Shear strain between [100] and [001] needed for the target mean nearest-neighbour distance of Ba2VRuO6 (P4/mmm)

At which shear strain between [100] and [001] does the mean nearest-neighbour distance of Ba2VRuO6 (P4/mmm) come to 2.127 Å, within 0.001 Å? We answer this with PBE calculations in Quantum ESPRESSO. The available settings are limited to 0, +1.2, +2.4 and +3.6 %.

The first result, at 0 %, is 2.133 Å. Since the first run, at an extreme setting, came out too high, settings on only one side are left. Next: +1.2 %, giving 2.130 Å. The last two runs, joined by a straight line, point to about +2.4 %. The nearest setting available is +2.4 %, which gives 2.127 Å. This is close enough to the target, and the search ends after three runs.